Among 10 films that contain magnesium, we look for one with a work function of 4.03 eV, to within 0.05 eV. Each candidate is calculated in turn with PBEsol, using the unnamed plane-wave code.

Before choosing, we list the mean nearest-neighbour distance of each candidate, which earlier calculations have already provided.

| candidate | crystal structure | film | mean nearest-neighbour distance (Å) |
|---|---|---|---|
| MgCu4P2(001) | P4_2/mnm | 5.6 Å | 2.29 |
| CeMgAl6(111) | – | 10 Å, Mg at the surface | 2.87 |
| MgCdO2(10-10) | R-3m | 4.5 Å | 2.00 |
| Mg9Zn4Cd2O15(100) | – | 13 Å, Cd at the surface | 2.07 |
| Mg2Si(311) | antifluorite | 17.2 Å | 2.66 |
| MgHg2(001) | C2/m | 6.8 Å | 3.02 |
| MgTi(110) | CsCl type | 14.1 Å | 2.77 |
| Mg2Ge(311) | antifluorite | 9.6 Å | 2.65 |
| Mg3Sn(0001) | P6_3/mmc | 5.2 Å | 3.12 |
| MgSc(110) | CsCl type | 12.6 Å | 3.05 |

Earlier results for films that contain magnesium show that those with a larger mean nearest-neighbour distance mostly have a smaller work function, and this guides the choice.

First we calculate MgSc(110) and obtain 3.84 eV. Too low. The next candidate, CeMgAl6(111), has a smaller mean nearest-neighbour distance of 2.87 Å and gives 4.09 eV. From a linear estimate based on the last two results, the target lies at a mean nearest-neighbour distance of about 2.91 Å. The nearest remaining candidate, MgHg2(001) with 3.02 Å, gives 4.05 eV. That matches the target of 4.03 eV, so this crystal is the one sought.